Among 9 crystals that contain barium, I searched for the one whose shear modulus is 33.1 GPa, with a tolerance of 4.0 GPa. I calculated the shear modulus for each candidate in turn using r2SCAN+rVV10 in the unnamed code.

I started from earlier calculations of the volume per atom, which I collected for all candidates in this table:

| candidate | structure | volume per atom (Å³) |
|---|---|---|
| Ba4TaNbAl2O12 | I4/mmm | 12.8 |
| Ba3SrSi8 | R32 | 24.7 |
| BaHgO2 | R-3m | 23.4 |
| Ba2SiN2Cl2 | C2/m | 25.8 |
| Ba2TiPbO6 | Fm-3m | 14.0 |
| Ba2ZrGeO6 | Amm2 | 13.7 |
| Ba2NbAlO6 | Fm-3m | 12.6 |
| Ba3BPO3 | P6_3/mmc | 22.0 |
| BaPbO2 | R-3m | 23.7 |

I chose the next candidate based on earlier results for crystals that contain barium, where a larger volume per atom usually comes with a lower shear modulus.

The first candidate I calculated was Ba2TiPbO6, and its shear modulus came out as 92.6 GPa. To bring the result down, I went to Ba3BPO3, which has a larger volume per atom (22.0 Å³). Its result was 30.9 GPa. This crystal is the one I was looking for, so the search ended there.